# Selecting among crystals that contain cadmium by band gap

The search asks which of 12 crystals that contain cadmium has a band gap of 1.2 eV, within 0.1 eV. The band gap is calculated with r2SCAN in GPAW 26.7.0, one candidate at a time.

Earlier calculations supply the formation energy of the candidates, and the table below gathers these values.

\begin{tabular}{lrr}
\hline
candidate & structure & formation energy (eV/atom) \\
\hline
Cd7Sb & P4/mmm & 0.071 \\
Cd3SnTe2Se2 & C2/m & -0.471 \\
CdS & wurtzite & -0.822 \\
ZnCd3TeSe2S & Cm & -0.716 \\
CdCu2SnSe4 & Aem2 & -0.383 \\
MgZnCd2Te4 & Cm & -0.677 \\
Mg3ZnBe2Cd2S8 & P2 & -1.220 \\
ZnCd5SeS5 & Cm & -0.825 \\
AlCd2AgTe4 & I-42m & -0.503 \\
Zn3Cd3TeS5 & P3m1 & -0.804 \\
Mg3Zn2CdTe6 & Pm & -0.794 \\
Cd2TeSe & Pmn2\_1 & -0.645 \\
\hline
\end{tabular}

In earlier results for crystals that contain cadmium, a smaller band gap mostly appears together with a higher formation energy, and the search used this relation to decide which candidates to calculate.

1. A first calculation, for Cd2TeSe, returns 0.8 eV.
2. That result is too low, so the next candidate is a crystal with a lower formation energy: Mg3Zn2CdTe6, whose formation energy is −0.794 eV/atom. It gives 1.8 eV.
3. A straight line through the last two results puts the target at a formation energy of about −0.705 eV/atom. Of the candidates left, ZnCd3TeSe2S comes closest, with −0.716 eV/atom, and gives 1.0 eV.

For this search, the expected formation energy lay between −0.794 eV/atom and −0.716 eV/atom, as indicated by the results so far and by the rule used to choose candidates. Since no untried candidate has a formation energy in that window, the search was ended there. The closest value came from ZnCd3TeSe2S, at 1.0 eV.